Which of 10 crystals of space group C2/m has a band gap of 1.747 eV, within 0.100 eV? This was determined by calculating the band gap of one candidate at a time in VASP 6.6.1 with mBJ. Structural relaxation was done separately with r2SCAN, and the relaxed structures were used as input.

The known values of mean atomic mass for all candidates are given in the following table.

| candidate | mean atomic mass (u) |
|---|---|
| Y2Si2O7 | 31.5 |
| NaLiY2S4 | 42.0 |
| ScAlN2 | 25.0 |
| Zr3SnO8 | 43.4 |
| TaFePb2O6 | 74.7 |
| Ti3SnO8 | 32.5 |
| Pb4Te3S | 155.5 |
| NaN3 | 16.3 |
| Hf3SnO8 | 65.2 |
| MgV2O6 | 24.7 |

The choice was guided by a trend seen in earlier results for crystals of space group C2/m: a higher mean atomic mass mostly comes with a smaller band gap.

A first calculation for Zr3SnO8 yields 3.855 eV. The value is too high. A candidate with a higher mean atomic mass, TaFePb2O6 at 74.7 u, was calculated next and yields 1.672 eV. With the target of 1.747 eV matched within tolerance, the search ends at this crystal after two runs.